This search finds the share of Si replaced by In that gives Mo2Si3Ge (Amm2) a density of states near the Fermi level of 0.272 states/eV per atom, within 0.006 states/eV per atom. Each run is a PBEsol calculation in VASP. Calculations are available only at 0, 5.56, 8.33 and 16.67 %.

At 0 %, the first run yields 0.147 states/eV per atom. Starting from an end of the range gave a value that was too low. All remaining settings lie on one side, and 5.56 % is next. The result is 0.181 states/eV per atom.

Drawing a straight line through the last two points puts the target near 20.4 %. At 16.67 %, the nearest available setting, the value is 0.268 states/eV per atom. This matches the target within the tolerance. The search ends here, after three runs.